This search covers 10 hafnium vacancies and targets a defect formation energy of 13.39 eV within 0.40 eV. The defect formation energy is calculated for each candidate in turn, with SevenNet-l3i5 in SevenNet 0.13.0. From earlier calculations, the candidates have the following values of maximum shift of a host atom.

| candidate | crystal structure | defect | max. shift of a host atom (Å) |
|---|---|---|---|
| Hf3TiC2N2 | R3m | Hf vacancy (site 3 of 3), cell of 31 atoms | 0.13 |
| Hf4TiN5 | I4/mmm | Hf vacancy (site 2 of 2), cell of 49 atoms | 0.12 |
| HfSiO4 | Cmmm | Hf vacancy, cell of 23 atoms | 0.38 |
| Zr2HfCN2 | P3m1 | Hf vacancy, cell of 23 atoms | 0.12 |
| HfTiPb2O6 | P4mm | Hf vacancy, cell of 39 atoms | 1.66 |
| Zr2HfN3 | I4/mmm | Hf vacancy, cell of 29 atoms | 0.17 |
| BaHfSO2 | P4mm | Hf vacancy, cell of 29 atoms | 0.44 |
| HfB2 | P6/mmm | Hf vacancy, cell of 23 atoms | 0.02 |
| HfFe2 | cubic Laves | Hf vacancy, cell of 23 atoms | 0.20 |
| ZrHfSe4 | – | Hf vacancy, sheet, cell of 35 atoms | 0.11 |

Among hafnium vacancies, a larger maximum shift of a host atom has mostly gone with a higher defect formation energy in earlier results. We use this to pick candidates.

The first candidate is the Hf vacancy in HfSiO4, with a defect formation energy of 12.69 eV. The value is too low, and the Hf vacancy in BaHfSO2, having a larger maximum shift of a host atom of 0.44 Å, is therefore examined. It gives 12.80 eV. The result is below the target. Next is the Hf vacancy in HfTiPb2O6, with a larger maximum shift of a host atom of 1.66 Å, giving 13.14 eV. The calculation for the Hf vacancy in HfTiPb2O6 gives 13.14 eV and meets the target, so the search ends after three runs.